This section determines the biaxial strain in the (001) plane at which WSi2 (I4/mmm) attains a density of 10.05 g/cm³, with a tolerance of 0.03 g/cm³. All runs use LAK in VASP 6.6.1. The available runs are limited to -3.6, -2.4, -1.2 and 0 %.

A first calculation at 0 % gives 9.85 g/cm³. The value so far is too low. It is known that stretching a crystal usually lowers its density. The next setting is therefore −1.2 %, on the side this points to. It gives 10.04 g/cm³. The tolerance is satisfied. The search therefore ends.